# Screening crystals that contain aluminium by Debye temperature

Which of 11 crystals that contain aluminium has a Debye temperature of 778.52 K, within 10.00 K? I calculate the Debye temperature with SevenNet-l3i5+D3(BJ) in SevenNet, one candidate at a time.

For every candidate I already know the mean atomic mass, as the following table shows.

\begin{tabular}{lr}
\hline
candidate & mean atomic mass (u) \\
\hline
AlInO3 (R3c) & 38.0 \\
Mg2AlGa3O8 (R-3m) & 29.5 \\
AlInCu2O4 (P-3m1) & 41.6 \\
AlInCu2O4 (Imm2) & 41.6 \\
Ca2TaAlO6 (P4/mmm) & 38.4 \\
Sc4AlN5 (R-3m) & 27.7 \\
Sc3AlInN5 (Cm) & 34.7 \\
ScAlO3 (R32) & 24.0 \\
AlGaBi2O6 (R3) & 61.1 \\
Sc8AlGaN10 (R-3m) & 29.8 \\
Li2AlGaGe2 (R3m) & 42.6 \\
\hline
\end{tabular}

Within crystals that contain aluminium, the earlier data show that a higher mean atomic mass usually means a lower Debye temperature. This guides which crystal I look at next.

I start with Li2AlGaGe2, whose Debye temperature comes out as 353.67 K. The result lies below the target. Next I take ScAlO3, with a lower mean atomic mass of 24.0 u, and obtain 774.31 K. So this is the crystal the search was after, and I stop here.